At which pressure does GaIn5As6 (P-4m2) have a mean nearest-neighbour distance of 2.634 Å? A deviation of up to 0.001 Å is accepted. The search uses MACE-MPA-0 calculations run in MACE. Calculations can be performed at 0, 0.5, 1 and 1.5 GPa and at no other setting.

Run 1: 0 GPa. Result: 2.642 Å.

Status: the value is too high. Known relation: pressure usually brings the atoms closer together. Next setting: 0.5 GPa. Result: 2.634 Å. The condition is fulfilled. No further runs are needed.